Mean nearest-neighbour distance of Ta2NbN3 (P-62m) as a function of biaxial strain in the (0001) plane

At which biaxial strain in the (0001) plane does the mean nearest-neighbour distance of Ta2NbN3 (P-62m) equal 2.2267 Å, within 0.0007 Å? PBE calculations in GPAW are used to answer this. Runs are available at -1.5, -1, -0.5 and 0 % and at no intermediate or further settings.

The first run, at 0 %, gives 2.2311 Å. The result so far is too high. Since stretching a crystal usually moves its atoms apart, the next run used -0.5 %, which gave 2.2265 Å. This meets the target: at -0.5 %, the value is 2.2265 Å.